Among 8 crystals of space group R3m, the search is for a crystal with a volume per atom of 16.6 Å³, within 0.3 Å³, and the candidates are taken one by one and calculated with MS2 using VASP 6.6.1. The table below lists the candidates together with their mean atomic mass, which is already known.

| candidate | mean atomic mass (u) |
|---|---|
| ScAl2In2N5 | 39.9 |
| AlInAs2 | 72.9 |
| KNbS3 | 45.6 |
| Si4Ge4SnC | 53.4 |
| ZnTe | 96.5 |
| ZnBeS2 | 34.6 |
| ZnS | 48.7 |
| ZnSe | 72.2 |

Earlier results for crystals of space group R3m show that those with a higher mean atomic mass mostly have a larger volume per atom, and this trend guides the choice of candidates.

The search opens with KNbS3, for which the volume per atom comes to 23.9 Å³.

Because the value exceeds the target, ZnBeS2 is tried next, since its mean atomic mass of 34.6 u is lower. It returns 16.8 Å³.

The search therefore ends with this crystal, which matches the target of 16.6 Å³ after two runs.